Finding the biaxial strain in the (001) plane that gives AlNi3 (Cu3Au type) the volume per atom we want

To find the biaxial strain in the (001) plane at which the volume per atom of AlNi3 (Cu3Au type) comes to 11.295 Å³ (within 0.020 Å³), I did a series of PET-OMat-S calculations with UPET. Only -2, -1, 0, +1 and +2 % are available as settings for these runs.

First I tried 0 % and got 11.229 Å³. With the current value too low, and given that stretching a crystal usually gives it more volume, the sensible next step was +2 %. It produced 11.380 Å³. Drawing a straight line through the last two results puts the target near +0.9 %, so I went to the closest setting, +1 %, and got 11.307 Å³. Since that falls inside the tolerance, no further runs were needed. In total it took three runs.